Selecting among crystals that contain ruthenium a crystal with a chosen density of states near the Fermi level

Here we search 10 crystals that contain ruthenium for one with a density of states near the Fermi level of 1.007 states/eV per atom, accepting a deviation of 0.040 states/eV per atom. The calculations, made one candidate at a time, use revPBE in FLEUR. The geometry of each crystal was fixed in advance by a relaxation with PBE.

To guide the search we use the mean atomic mass, which is known for each candidate and shown in the following table.

\begin{tabular}{lr}
\hline
candidate & mean atomic mass (u) \\
\hline
Nb3V3Ru2 (R3m) & 79.21 \\
RuMo2 (fluorite) & 97.66 \\
Ba2TaRuO6 (P4/mmm) & 65.27 \\
Co5Ru (P2/m) & 65.96 \\
NiRu5 (P-6m2) & 94.01 \\
NiPdPtRu3 (Pmm2) & 110.57 \\
TaCoIrRu (Pmmm) & 133.29 \\
MnCo2RuPb2 (P-3m1) & 114.71 \\
Sr2RuSnO6 (C2/m) & 49.10 \\
Al4CoNi2Ru (R-3m) & 48.16 \\
\hline
\end{tabular}

It helps to know a trend seen in earlier results for crystals that contain ruthenium: a higher mean atomic mass usually comes with a higher density of states near the Fermi level. We rely on this trend when picking candidates.

A first calculation is made for NiPdPtRu3. The result is 1.527 states/eV per atom. The result lies above the target. We therefore turn to Nb3V3Ru2, which has a lower mean atomic mass of 79.21 u, and obtain 0.664 states/eV per atom. From a straight line through the last two results we estimate a mean atomic mass of about 91.67 u. The best match among the remaining crystals is NiRu5 (94.01 u), for which we find 1.000 states/eV per atom. This crystal therefore meets the target of 1.007 states/eV per atom, and the search is complete. It took three runs.